Searching crystals that contain oxygen for a target effective electron mass

The task is to find, among 12 crystals that contain oxygen, the one with an effective electron mass of 1.2 mₑ within 0.1 mₑ. Calculations with PBE in SIESTA 5.4.2 treat the candidates one by one. For each candidate, the band gap is already known from earlier calculations:

```
candidate    structure  band gap (eV)
ZrHfSiGeO8         I-4          3.958
ZnCdSnO3          Pmm2          0.533
Sr3HfSn2O9      P4/mmm          1.151
TaSbO5            I4mm          1.212
SrLi2MgP2O8        P-3          5.548
Al3InO6             Cm          2.953
Sr2Ca2Sb2O        Imm2          0.970
Al4Bi2O9          Pbam          2.774
BaHfTiSnO6       F-43m          2.319
Lu2AlGaO6           Cm          2.991
TiGe2O6             C2          3.929
Li2TaPO6            R3          3.477
```

The search relies on a trend from earlier results for crystals that contain oxygen: where the band gap is larger, the effective electron mass is mostly larger as well.

Starting with BaHfTiSnO6, the search obtains 0.7 mₑ. That is too low, so the next candidate has a larger band gap: TiGe2O6, with a band gap of 3.929 eV. It gives 1.6 mₑ. A straight line through the last two results puts the target at a band gap of about 3.213 eV. Among the remaining candidates, Lu2AlGaO6 comes nearest (2.991 eV) and gives 0.4 mₑ. By a linear estimate, the target corresponds to a band gap of about 3.616 eV. Of the candidates left, Li2TaPO6 with 3.477 eV comes closest and returns 1.2 mₑ. This matches the target of 1.2 mₑ, and the search ends after four runs.